Tuning the lattice parameter a of CrTeO6 (P4mm) by pressure

At which pressure does the lattice parameter a of CrTeO6 (P4mm) come to 5.157 Å, within 0.007 Å? I used PET-MAD-S 1.6 calculations in UPET 0.3.1 to find out. The answer has to come from runs at 0, 5, 10 and 20 GPa, as I cannot run at any other setting.

The first run, at 20 GPa, gives 5.010 Å. So far the value is too low. Since pressure usually shortens the lattice parameters, I moved to 5 GPa, which gives 5.115 Å. Taking the last two runs and joining them by a straight line gives about −1.0 GPa for the target. Running 0 GPa, the closest available, gives 5.159 Å. With this result the search is finished, after three runs in total.